Among 12 crystals of space group Fm-3m, is there one whose Debye temperature comes to 179 K, within 20 K? The Debye temperature of each candidate is worked out in turn, using PBEsol in VASP.

The table that follows sets out the volume per atom for each candidate, taken from earlier calculations.

| candidate | volume per atom (Å³) |
|---|---|
| NbMo3 | 15.8 |
| Sr2SiGeO6 | 10.4 |
| K2InAgCl6 | 27.0 |
| CuPt7 | 14.6 |
| KLiTa2O6 | 12.4 |
| Ta3Fe | 15.6 |
| Ba2TaBiO6 | 15.8 |
| Sr2TiPbO6 | 13.4 |
| Cs2GaAgF6 | 16.8 |
| K2MgZnF6 | 13.0 |
| Ba2CaTeO6 | 14.8 |
| Ba2TiMoO6 | 12.7 |

Earlier results for crystals of space group Fm-3m show that those with a larger volume per atom mostly have a lower Debye temperature, which helps to guide the choice.

Beginning with Sr2SiGeO6, we obtain a Debye temperature of 736 K. That is too high, so the next candidate should have a larger volume per atom: K2InAgCl6, with 27.0 Å³. It gives 190 K. That settles it: this is the crystal that meets the target of 179 K.